Looking through crystals of space group Pmm2 for a set value of minimum direct gap

Using HSE06 in the unnamed plane-wave code, we go through 9 crystals of space group Pmm2 one at a time, looking for a minimum direct gap of 5.1 eV within 0.2 eV. The structures used here had already been relaxed with r2SCAN.

The table below gives the mean atomic mass of each candidate, which is known beforehand.

```
candidate     mean atomic mass (u)
Cs2Sn2Br3Cl3                 84.93
HfPbBi2O6                    89.96
KLaZr2O6                     45.64
KLaHf2O6                     63.10
Sc3InN4                      38.21
KLaTi2O6                     36.97
In3As2P                      87.55
ZrPbBi2O6                    81.24
GaIn5AsP5                    72.80
```

The choice is guided by earlier results for crystals of space group Pmm2, in which those with a higher mean atomic mass mostly have a smaller minimum direct gap. Our first calculation, for HfPbBi2O6, gives 2.2 eV. Too low, so we move to a lower mean atomic mass and try KLaZr2O6 (45.64 u), which gives 5.1 eV. So this is the crystal we wanted, and the search ends here.